# Screening crystals of space group P4/nmm that contain fluorine for a wanted Debye temperature

This search covers 10 crystals of space group P4/nmm that contain fluorine and looks for a Debye temperature of 358.88 K within 7.00 K, using PBEsol as implemented in VASP 6.6.1 for one candidate after another.

Before starting, it helps to have the volume per atom of each candidate at hand. These values come from earlier calculations:

| candidate | volume per atom (Å³) |
|---|---|
| CaHF | 13.17 |
| SrBrF | 21.27 |
| SrAgTeF | 21.85 |
| BaClF | 22.48 |
| PbBrF | 21.59 |
| PbClF | 19.79 |
| BaIF | 28.17 |
| BaBrF | 24.85 |
| CaHgF4 | 13.81 |
| SrZnPF | 17.71 |

A useful guide for crystals of space group P4/nmm that contain fluorine: in earlier results, a larger volume per atom mostly came with a lower Debye temperature. We choose candidates with this in mind.

The first candidate is CaHF. Its Debye temperature comes out as 539.41 K. Above target, so we go to SrBrF, whose volume per atom is larger at 21.27 Å³. Result: 263.87 K. Fitting a straight line to the last two results gives an estimated volume per atom of 18.48 Å³. SrZnPF, at 17.71 Å³, is the best match left. It yields 358.64 K. That is within the tolerance, so this is the crystal we were looking for.